The strain along [001] under uniaxial stress at which Co2Ni3Cu2 (Cm) reaches a target transverse strain

This entry records a search for the strain along [001] under uniaxial stress that brings the transverse strain of Co2Ni3Cu2 (Cm) to -0.37 %, with a tolerance of 0.05 %. Each run uses PET-OMat-S in UPET 0.3.1. Results can only be obtained for -1.6, -0.8, +0.8 and +1.6 %.

A first run at +1.6 % yields -0.54 %.

At this stage the result is too low. It is known that a crystal that is stretched in one direction usually shrinks across it, so the search moved to +0.8 %, which gave -0.28 %. No setting meets the tolerance. The target of -0.37 % lies between the results for the neighbouring settings +0.8 % and +1.6 %, but neither is close enough. The nearer is +0.8 %, with -0.28 %, and a straight line between the two results reaches the target at about +1.08 %.